Using r2SCAN in GPAW, we look through 10 films with (111) faces one by one for an electron affinity of 1.99 eV, within 0.20 eV. The band gap of each candidate is already known from earlier calculations and is listed below.

```
candidate      crystal structure              film  band gap (eV)
Rb2SnBr6(111)              Fm-3m            12.3 Å           1.93
Na2S(111)           antifluorite            11.3 Å           2.97
Cs2TeI6(111)               Fm-3m            20.1 Å           1.70
C(111)                   diamond  16.5 Å, H-capped           3.01
Rb2TeCl6(111)              Fm-3m            18.3 Å           2.82
K2S(111)            antifluorite             4.3 Å           2.36
Cs2ZrI6(111)               Fm-3m             6.7 Å           2.34
K2PtBr6(111)               Fm-3m             6.1 Å           1.82
SrF2(111)               fluorite             9.9 Å           7.20
Ag2O(111)                  Pn-3m             8.1 Å           0.72
```

Among films with (111) faces, a larger band gap has mostly gone with a smaller electron affinity in earlier results. We use this to choose the next candidate. The search begins with Cs2ZrI6(111), giving 3.66 eV. Too high, then, so we look for a larger band gap and pick C(111) (3.01 eV). The result is 0.45 eV. From a straight line through the last two results, the band gap we want is about 2.69 eV. The nearest remaining candidate is Rb2TeCl6(111) (2.82 eV), giving 3.47 eV. The result is too high. Choosing a larger band gap, we take Na2S(111), whose band gap is 2.97 eV, and get 1.20 eV. The search has ended without a match. Going by the results so far and the rule that guided the search, the crystal we are after should have a band gap between 2.82 eV and 2.97 eV, but none of the untried candidates falls in that range. The nearest result was for Na2S(111), at 1.20 eV.